# Selecting from crystals that contain titanium by density of states near the Fermi level

Which of 9 crystals that contain titanium has a density of states near the Fermi level of 0.236 states/eV per atom, within 0.040 states/eV per atom? We answer this one candidate at a time. Each calculation uses PBEsol in FLEUR. The geometry of each crystal was first relaxed with LDA.

The following table shows the mean atomic mass for each candidate. These values are known in advance.

| candidate | mean atomic mass (u) |
|---|---|
| TiWSi (Cmcm) | 87 |
| HfTiVO6 (P3m1) | 41 |
| Ti2Ag (I4/mmm) | 68 |
| Ti3Co3Si2Ge (P-6) | 50 |
| TiFeCoRe (P4mm) | 87 |
| TiSi2 (Cmcm) | 35 |
| TiFeNiRe (P4mm) | 87 |
| TiRu (CsCl type) | 74 |
| Zr6TiTe2 (P-62m) | 94 |

The choice rests on earlier results for crystals that contain titanium. There, a higher mean atomic mass mostly comes with a higher density of states near the Fermi level.

1. The first candidate is TiFeCoRe. Its density of states near the Fermi level comes out as 1.237 states/eV per atom.
2. The value is too high. We choose TiSi2, whose mean atomic mass is lower, at 35 u. It returns 0.256 states/eV per atom.

This crystal meets the target of 0.236 states/eV per atom. The search stops here.